The question for KLiTa2O6 (R3) is at which pressure its lattice parameter a reaches 5.5296 Å, within 0.0090 Å. We answer it with PBE calculations in SIESTA. It is worth keeping in mind that the runs are limited to a fixed set of settings, namely 0, 3, 6 and 9 GPa.

The first run, at 0 GPa, gives 5.6090 Å.

Our current result is too high. We know from physics that pressure usually shortens the lattice parameters. This points to 3 GPa as the next setting, and the calculation gives 5.5348 Å. This agrees with the target within the tolerance, which concludes the search.